### Finding the pressure that gives In3Te2S (I4/mmm) a chosen lattice parameter c

For In3Te2S (I4/mmm), we search for the pressure that gives a lattice parameter c of 18.108 Å, within 0.040 Å, using MACE-MPA-0 as implemented in MACE 0.3.16. We compute this quantity only at 0, 1.5, 3 and 6 GPa.

A first calculation at 0 GPa gives 18.377 Å.
With the current value too high, we turn to 3 GPa, because pressure usually shortens the lattice parameters. This run yields 17.903 Å.
A linear estimate from the last two runs puts the target near 1.7 GPa, so we run at 1.5 GPa, the closest available setting, and obtain 18.117 Å.
The result meets the tolerance, and no further runs are needed.

The following table collects every run in the order we carried it out.

```
pressure (GPa)   c (Å)
0               18.377
3               17.903
1.5             18.117
```